### Determination of the biaxial strain in the (001) plane that gave Cu3AgO2 (Cmce) the wanted band gap

The task was to find the biaxial strain in the (001) plane at which the band gap of Cu3AgO2 (Cmce) reached 0.64 eV, within 0.01 eV. This was determined with r2SCAN+D3(BJ) calculations in VASP 6.6.1. The structures were not relaxed in these runs. They had been relaxed earlier with r2SCAN. The available runs covered -2, -1, 0, +1 and +2 %, and nothing in between or beyond.

A first calculation at +1 % returned 0.73 eV.

Too high. A further run at 0 % was made to establish the direction and returned 0.70 eV.

A linear estimate from the last two results put the target at about -2.0 %. The run was made at -2 %, the closest setting, and gave 0.64 eV.

The result met the target of 0.64 eV within the tolerance, so no further runs were made.